# Search for the share of S replaced by Se that gives BiSCl (Pnma) the wanted lattice parameter a

For BiSCl (Pnma), the share of S replaced by Se was sought at which the calculated lattice parameter a equals 7.22 Å within 0.03 Å. All runs used rev-vdW-DF2 in VASP. Only the settings 0, 25, 50, 75 and 100 % were accessible in the calculations.

Starting at 0 %, the calculation yields 7.80 Å. Here the opening run sat at a limit of the range and came out too high. The search therefore turns to the remaining side, where 50 % gives 7.40 Å. Next, 75 % is chosen as the available setting nearest to 73 %, where a straight line through the last two results meets the target. It gives 7.21 Å. That is close enough to 7.22 Å, and the search concludes after three runs.